The aim of this numerical experiment is to find, among 8 crystals of space group P1, one whose effective electron mass is 0.587 mₑ within 0.020 mₑ. The effective electron mass is calculated with PBEsol in Quantum ESPRESSO, one candidate at a time.

Values of the band gap from earlier calculations are available for all candidates and are listed below.

| candidate | band gap (eV) |
|---|---|
| Zn4SiGe2SnN8 | 1.7 |
| Al2GaInSe6 | 1.3 |
| Na2Ga2SiGe3O12 | 3.2 |
| HfSiGeO6 | 4.5 |
| Hf3Si2Ge2SnO16 | 3.7 |
| ZrHfSiO6 | 4.7 |
| Zn6AlGa2BN8 | 0.9 |
| AlIn4SbAsP3 | 0.5 |

Among crystals of space group P1, a larger band gap has in earlier results mostly gone together with a larger effective electron mass. The search uses this to decide which candidate to try.

As the first candidate we take Na2Ga2SiGe3O12. Its effective electron mass comes out at 0.350 mₑ. The result is below the target, so we continue with HfSiGeO6, a candidate with a larger band gap (4.5 eV), and obtain 0.577 mₑ. This crystal thus meets the target within the tolerance, which concludes the search after two runs.